Our aim is to find the biaxial strain in the (001) plane at which Cd5Se2S3 (Cm) has a strain normal to the plane of 3.80 %, within 0.40 %. To this end we carry out a series of PBE calculations in the unnamed code. In answering this, we are restricted to the settings at which a run can be made, namely -3, -1.5, +1.5 and +3 %.

The first run, at +1.5 %, gives -1.82 %.

To correct a value that is too low, we use the fact that a crystal that is stretched in a plane usually gets thinner across it. It points to -1.5 % as the next setting, for which we find 1.81 %.

Fitting a straight line to the last two points, we expect the target at about -3.1 %, so the next run is at -3 %, the nearest available setting. It yields 3.61 %.

The result therefore lies close enough to the target of 3.80 %, and we stop after three runs.

The following table brings together the runs from the preceding discussion, arranged in the order in which they were done.

| strain (%) | normal strain (%) |
|---|---|
| 1.5 | -1.82 |
| -1.5 | 1.81 |
| -3 | 3.61 |